This search goes through 13 crystals that contain oxygen to find one with a band gap of 5.1 eV, within 0.3 eV. Candidates are calculated one by one with HSE06, using the unnamed plane-wave code. Before these calculations, the structures had been relaxed with PBEsol, which is a different method.

The mean atomic mass is known for all candidates and is given below.

```
candidate	structure	mean atomic mass (u)
Zr2HfTiO8	C222	45
Mg3CdO4	Pm	31
Al2FeBiO6	R3	41
TiSnO4	Cmmm	38
MgTa2SiO8	P2	45
V2BiSbO8	P422	47
Nb2NiO6	P-1	38
MgSiO3	P2_1/c	20
Sr3ZrHfRuO9	P3m1	52
La3Ti2FeO9	P4/mmm	47
TiO2	P3_121	27
Al2O3	R-3	20
LaAl2GaO6	R3	36
```

For crystals that contain oxygen, earlier results give a useful rule: when the mean atomic mass is higher, the band gap is mostly smaller. The choice below follows this rule. Candidate 1 is Nb2NiO6, with a calculated band gap of 3.7 eV. The value is short of the target, so a crystal with a lower mean atomic mass comes next. For Mg3CdO4, with 31 u, the result is 3.3 eV. Here the rule of thumb fails. The result for Mg3CdO4 moved away from the target, so the mean atomic mass is not the whole story. We keep searching. To raise the result, we choose a lower mean atomic mass. The candidate MgSiO3 (20 u) gives 6.6 eV. Linear estimate from the last two results: mean atomic mass about 25 u. The nearest remaining candidate, TiO2 at 27 u, gives 5.1 eV. The value is within the tolerance. This crystal is therefore the one sought, and the search ends after four runs.